**Control of the volume per atom of Si4SnC5 (I-4m2) by biaxial strain in the (001) plane**

This search seeks the biaxial strain in the (001) plane at which the volume per atom of Si4SnC5 (I-4m2) equals 11.633 Å³ within 0.020 Å³, computed with PBE in VASP. Calculations are available only at -1.5, -0.75, 0, +0.75 and +1.5 %.

Starting at 0 % gives 11.532 Å³. With the value too low, the next step follows from physics: stretching a crystal usually gives it more volume. Hence +0.75 %, giving 11.642 Å³. The result lies within tolerance, so the search stops after two runs. Interpolated, the setting for exactly 11.633 Å³ is about +0.689 %.